For ZrTiSi2 (Pmmm), the pressure is varied until the lattice parameter a reaches 3.704 Å within 0.004 Å. All runs use optB88-vdW in CP2K. The workflow accepts 0, 4, 8, 12 and 16 GPa as settings and no others.

The initial run is made at 0 GPa and gives 3.790 Å. It is known that pressure usually shortens the lattice parameters. As the value so far is too high, 8 GPa is the appropriate next setting. It yields 3.744 Å. The linear estimate from the last two runs is about 15.0 GPa. The run at 16 GPa, the closest available setting, gives 3.703 Å. This is within the tolerance of the target, and the search ends after three runs.